Tuning the volume per atom of Li8VO6 (R-3) by biaxial strain in the (0001) plane

A series of PBEsol calculations in Quantum ESPRESSO 7.5 was undertaken to establish the biaxial strain in the (0001) plane at which the volume per atom of Li8VO6 (R-3) lies within 0.01 Å³ of 8.12 Å³. It should be noted that results can be obtained only at 0, +0.75, +1.5 and +2.25 %.

The initial run was made at 0 % and produced 8.03 Å³.
Because stretching a crystal usually gives it more volume, a value that is too low indicates which side of the range to pursue. The run at +1.5 % was chosen on that basis and yields 8.20 Å³.
On a straight-line estimate through the last two results, the target lies at about +0.79 %. The next run was therefore made at +0.75 %, the nearest possible setting, and gave 8.12 Å³.
The tolerance is met, and the search is accordingly closed.